The target is a minimum direct gap of 1.25 eV for Mg3Sb2 (P-3m1), with a tolerance of 0.03 eV. We vary the biaxial strain in the (0001) plane and calculate each setting with LAK in VASP 6.6.1. Keep in mind that calculations can be run only at -3, -1.5, 0, +1.5 and +3 %, so the answer has to be one of these settings.

The first run, at 0 %, gives 1.71 eV.
Since the result is too high and the direction is not yet known, a second run follows at +3 %, giving 1.23 eV.
With this result inside the tolerance, the search is complete. It took two runs in total.